# Search among crystals of space group P-3m1 for a target longitudinal speed of sound

The aim is to identify which of 11 crystals of space group P-3m1 has a longitudinal speed of sound of 4.5 km/s within 0.2 km/s. Candidates are calculated one after another with PET-OMAD-S in UPET 0.3.1.

Values of volume per atom from earlier calculations are given for each candidate in the following table.

| candidate | volume per atom (Å³) |
|---|---|
| CaAl2Si2 | 20.615 |
| Sn3TeSe2 | 27.801 |
| BaCd2P2 | 24.751 |
| Zr2VC3 | 11.268 |
| SrIn2H2 | 18.684 |
| ZnSn2Se3 | 23.364 |
| SnPb2SeS2 | 25.855 |
| SrCd2P2 | 23.119 |
| CaCd2P2 | 21.647 |
| Sc2InN3 | 11.612 |
| Ti2MoN3 | 9.463 |

Earlier results for crystals of space group P-3m1 show that those with a larger volume per atom mostly have a lower longitudinal speed of sound. This is used to guide the choice of candidates.

1. As the first candidate, CaAl2Si2 is calculated, and its longitudinal speed of sound comes out as 6.6 km/s.
2. The last result exceeds the target. A candidate with a larger volume per atom is therefore calculated: Sn3TeSe2 (27.801 Å³), which yields 3.5 km/s.
3. Drawing a straight line through the last two points, the target should sit near a volume per atom of 25.483 Å³. SnPb2SeS2 is nearest among those left, with 25.855 Å³, and comes out at 3.5 km/s.
4. A smaller volume per atom is sought in the next candidate because the last result lies below the target. This leads to SrCd2P2, with 23.119 Å³, which gives 4.5 km/s.

The search ends here, since this crystal reaches the target of 4.5 km/s within the tolerance after four runs.